# How I found the share of Sb replaced by P for a chosen density in BSb (zinc blende)

Here the goal is a density of 2.840 g/cm³ for BSb (zinc blende), to within 0.200 g/cm³, by adjusting the share of Sb replaced by P. I did the calculations with r2SCAN in the unnamed plane-wave code. Keep in mind that I can only compute at 0, 25, 50, 75 and 100 %.

I started at 50 % and got 4.945 g/cm³. This is above the target, but one run isn't enough to know where to go, so the second run was at 0 %, giving 6.090 g/cm³. Wrong direction. Going to 100 %, on the other side, gives 2.973 g/cm³. This is close enough to 2.840 g/cm³, so no further runs were needed.